For 9 crystals that contain phosphorus, the mean nearest-neighbour distance is calculated with PBE in GPAW, candidate by candidate, until one reaches 2.4793 Å within 0.0100 Å.

Already known for every candidate is the mean atomic mass, listed here:

<table>
<tr><th>candidate</th><th>mean atomic mass (u)</th></tr>
<tr><td>BeGeP2 (R3m)</td><td>36</td></tr>
<tr><td>CaMgHf2P4 (P4/mmm)</td><td>68</td></tr>
<tr><td>Si3P4 (I-43d)</td><td>30</td></tr>
<tr><td>SiGe2P4 (P2_1/m)</td><td>42</td></tr>
<tr><td>CoReP (Pnma)</td><td>92</td></tr>
<tr><td>NbVP2 (Imm2)</td><td>51</td></tr>
<tr><td>WP (rock salt)</td><td>107</td></tr>
<tr><td>RuP2 (Pnnm)</td><td>54</td></tr>
<tr><td>Fe3NiP4 (Cm)</td><td>44</td></tr>
</table>

The choice of candidate follows a trend from earlier results for crystals that contain phosphorus: where the mean atomic mass is higher, the mean nearest-neighbour distance is mostly larger as well.

The search starts with NbVP2, which gives 2.4498 Å. Since the value is below the target, a crystal with a higher mean atomic mass is chosen next. This is RuP2, at 54 u, and it gives 2.2881 Å. Against expectation, RuP2 moves the result away from the target. Since mean atomic mass does not account for everything, the search proceeds. To raise the result, the search moves to a higher mean atomic mass, choosing CoReP (92 u). Its result is 2.2260 Å. The rule of thumb fails for CoReP, whose result is further from the target. Other factors besides mean atomic mass play a part, and the search continues. Since the value is below the target, a crystal with a higher mean atomic mass is chosen next. This is WP, at 107 u, and it gives 2.4833 Å. The result is close enough to the target, and the search stops at this crystal.